Which pressure gives Ni3PdSi2 (P-3m1) a volume per atom of 11.57 Å³ within 0.02 Å³? Calculations with MACE-MPA-0 in MACE answer this. Runs are restricted to 0, 1.5, 3, 4.5 and 6 GPa, with no intermediate settings possible.

The first run, at 0 GPa, gives 11.84 Å³. Because pressure lowers the volume per atom, a value that is too high points to 3 GPa as the next setting. That run gives 11.65 Å³.

The last two runs, joined by a straight line, point to about 4.3 GPa. At 4.5 GPa, the nearest setting available, the result is 11.56 Å³. This meets the target within the tolerance, which ends the search.